We determine the strain along [0001] under uniaxial stress at which the band gap of Al3Sb2As (P3m1) reaches 0.37 eV within 0.01 eV, using WC calculations in PySCF 2.15.1. All structures had previously been relaxed at the PBEsol level. Within this study, simulations are restricted to -3, -1.5, 0, +1.5 and +3 %.

At 0 %, the initial calculation yields 0.39 eV.

This is too high, and one run does not indicate the direction, so a second run at +3 % follows. It gives 0.31 eV.

The target lies between the results at 0 % and +3 %, so +1.5 % is tried next. It gives 0.36 eV.

The result agrees with the target of 0.37 eV within the tolerance, and the search is complete.